**Searching films that contain antimony for a given electron affinity**

The question here is which of 12 films that contain antimony reaches an electron affinity of 3.99 eV, within 0.02 eV. Candidates are calculated one after the other with LDA, using Quantum ESPRESSO. Earlier calculations give the band gap for every candidate, as shown in the following table.

| candidate | crystal structure | film | band gap (eV) |
|---|---|---|---|
| AlGaSbAs(11-20) | R3m | 8.3 Å | 0.750 |
| AlInSbN(11-20) | R3m | 3.8 Å | 1.531 |
| Al2SbAs(11-20) | R3m | 18.7 Å | 0.493 |
| Al2Ga2In2SbAs5(11-20) | – | 8 Å, Sb at the surface | 0.915 |
| Ga4BiSbP2(11-20) | – | 8 Å, Bi at the surface | 0.757 |
| In2SbAs(110) | – | 9 Å, As at the surface | 0.619 |
| Al4SbAs3(10-10) | – | 14 Å, Sb at the surface | 0.592 |
| Ga2SbP(11-20) | – | 8 Å, Sb at the surface | 0.800 |
| InSb(11-20) | wurtzite | 9.1 Å | 0.978 |
| Ga3SbAsP(100) | Imm2 | 10.1 Å | 0.358 |
| Ga4SbAsP2(11-20) | – | 8 Å, As at the surface | 0.884 |
| GaInSb2(11-20) | R3m | 4.4 Å | 0.972 |

Within films that contain antimony, previous results show an opposite trend between the two properties: as the band gap increases, the electron affinity mostly decreases. The next candidate is chosen with this in mind.

For the first candidate, Al2Ga2In2SbAs5(11-20), the calculation gives 4.22 eV. The last result is too high, so a crystal with a larger band gap is next: AlInSbN(11-20), whose band gap is 1.531 eV. It gives 3.90 eV. Too low, so the next choice is InSb(11-20), whose band gap is smaller (0.978 eV). The result is 3.99 eV. This crystal fits the search, and no further candidates are needed.